We search 11 crystals of space group Pm that contain carbon for a mean nearest-neighbour distance of 1.933 Å. The tolerance is 0.010 Å. Candidates are calculated one after the other with PET-MAD-S 1.6 in UPET. The known mean atomic masses of the candidates are as follows.

| candidate | mean atomic mass (u) |
|---|---|
| HfSiC2 | 58 |
| TiVW2C2 | 82 |
| Si3GeSnC3 | 39 |
| Si3CN4 | 19 |
| Si4GeC3 | 28 |
| Si2Ge9C5 | 48 |
| Si5Ge3C4 | 34 |
| Si4Ge3C | 43 |
| Si3Ge2SnC2 | 47 |
| Si5C3 | 22 |
| NbV2CN2 | 39 |

In earlier results for crystals of space group Pm that contain carbon, a larger mean nearest-neighbour distance mostly comes with a higher mean atomic mass. Candidates are chosen with this in mind.

The first candidate is NbV2CN2. Its mean nearest-neighbour distance comes out at 1.964 Å. Too high, so a crystal with a lower mean atomic mass is tried: Si5Ge3C4, at 34 u, which gives 1.928 Å. This crystal is the one sought, and the search stops.